Finding a crystal with a given maximum zone-centre phonon frequency without LO shift among crystals that contain tungsten

The aim of this search is to find which of 10 crystals that contain tungsten has a maximum zone-centre phonon frequency without LO shift of 581.47 cm⁻¹, within 20.00 cm⁻¹. The maximum zone-centre phonon frequency without LO shift is calculated with SevenNet-0 in SevenNet for one candidate at a time. Earlier calculations give the mean nearest-neighbour distance for each candidate, as shown in the following table.

```
candidate	structure	mean nearest-neighbour distance (Å)
NbW2Mo	P2/m	2.748
HfTi2WC4	C2/m	2.184
NbW3	P2/m	2.744
WSnSeS3	Ima2	2.474
MnZnAl9W	P-6m2	2.621
RuWMo2	Heusler	2.723
TaW3N4	Pmm2	2.145
WMoSiN	Pmm2	2.293
Ca2CuWO6	Fm-3m	2.113
CoWGe	P-62m	2.407
```

Earlier results suggest a useful rule for crystals that contain tungsten: where the mean nearest-neighbour distance is larger, the maximum zone-centre phonon frequency without LO shift is mostly lower. The search followed this rule in choosing candidates. For NbW3, the first candidate, the maximum zone-centre phonon frequency without LO shift is 189.90 cm⁻¹. As this is below the target, the next candidate is WMoSiN, whose mean nearest-neighbour distance of 2.293 Å is smaller. Its calculation yields 415.77 cm⁻¹. With the result too low, Ca2CuWO6 is chosen next for its smaller mean nearest-neighbour distance of 2.113 Å. It gives 844.17 cm⁻¹. The last two results define a straight line that reaches the target at a mean nearest-neighbour distance of about 2.223 Å. Of the candidates not yet calculated, HfTi2WC4 (2.184 Å) is closest, and its result is 662.12 cm⁻¹. At this point the search comes to an end without a match. Taken together, the results so far and the rule that guided the search place the wanted crystal at a mean nearest-neighbour distance between 2.184 Å and 2.293 Å, yet none of the candidates not yet tried falls in that interval. The closest result was that of HfTi2WC4, at 662.12 cm⁻¹.